Matching a target minimum direct gap in AlIn2SbP2 (Imm2) by varying the biaxial strain in the (100) plane

For AlIn2SbP2 (Imm2), a minimum direct gap of 0.962 eV is wanted, within 0.020 eV. The biaxial strain in the (100) plane that gives it is found from HSE06@PBE calculations in GPAW 26.7.0. Before these calculations, the structures had been relaxed with PBEsol. Only the settings -0.75, 0, +0.75 and +1.5 % are available for runs.

At +0.75 %, a first value of 0.828 eV is obtained. The value is too low. Which way to go cannot be told from one run. A second run at +1.5 % gives 0.685 eV. By a linear estimate, about +0.05 % is needed. This is rounded to 0 %. There, 0.961 eV is obtained. The tolerance is met, so no further runs are needed.